The search varies the biaxial strain in the (0001) plane until the maximum zone-centre phonon frequency without LO shift of Ti3GeC2 (P6_3/mmc) matches 696 cm⁻¹ within 2 cm⁻¹, using PBEsol in the unnamed plane-wave code. Runs are possible at -1.5, -0.75, 0, +0.75 and +1.5 % only.

The search begins at +0.75 %, which yields 672 cm⁻¹.
The value is too low, and a single run gives no direction, so the next run uses -0.75 %. It yields 687 cm⁻¹.
A straight line through the two latest results meets the target near -1.65 %. The closest available setting is -1.5 %, which gives 695 cm⁻¹.
This lies within the tolerance, so the search stops here.